Selecting from crystals that contain selenium by maximum zone-centre phonon frequency without LO shift

We search among 12 crystals that contain selenium for one with a maximum zone-centre phonon frequency without LO shift of 416.5 cm⁻¹ within 9.0 cm⁻¹, computing one candidate at a time with PBE in VASP.

The following table gives the known mean atomic mass of each candidate:

```
candidate           mean atomic mass (u)
Zn3HgTe2Se2 (P3m1)                   101
LuYSe2F2 (R-3m)                       77
Li3PSe4 (I-42m)                       46
MgZn2Se3 (P3m1)                       65
K5LiSe3 (P-62m)                       49
MgPbTeSe (R3m)                       110
MgCd2HgSe4 (Amm2)                     96
HgCdSe2 (Pmn2_1)                     118
Mg5TeSe2S2 (I-4m2)                    47
Zn3CdTeSe3 (Pmm2)                     84
BiSeCl (Pnma)                        108
ZnCuSe2 (R3m)                         72
```

Among crystals that contain selenium, a higher mean atomic mass has mostly gone together with a lower maximum zone-centre phonon frequency without LO shift in earlier results, and the search makes use of this.

Candidate one is MgPbTeSe, which yields 192.8 cm⁻¹.

Since the result is too low, we go to a lower mean atomic mass: Li3PSe4, at 46 u, gives 414.3 cm⁻¹.

This crystal is the one the search looks for, and the search ends after two runs.